We look for the share of Te replaced by Se that gives Bi2Te3 (R3m) a volume per atom of 36.57 Å³, to within 0.30 Å³. Each run is an rVV10 calculation in the unnamed plane-wave code. Only a limited set of settings is available. It consists of 0, 33.3, 66.7, 83.3 and 100 %.

The first run, at 66.7 %, gives 32.46 Å³. The result is too low. One run says nothing about direction. So 33.3 % is tried. The result is 34.62 Å³. A straight line through the last two runs reaches the target near 3 %. The closest available setting is 0 %. It gives 36.63 Å³. It meets the tolerance. In total the search took three runs.